Finding the share of Ti replaced by Sc that gives TiB2 (P6/mmm) a target density

At which share of Ti replaced by Sc does the density of TiB2 (P6/mmm) come to 3.724 g/cm³, within 0.040 g/cm³? We answer this with PBEsol calculations in VASP. Runs are available at 0, 33.3, 66.7 and 100 % and at no other setting.

The search begins at 0 %, which gives 4.589 g/cm³.

The opening run at the edge of the range returns a value above the target. That leaves settings on one side only, and 66.7 % comes next, with a result of 4.007 g/cm³.

A straight line through the two latest points meets the target near 99 %. At 100 %, the closest available setting, we obtain 3.739 g/cm³.

With this the search reaches 3.724 g/cm³ within the tolerance and stops.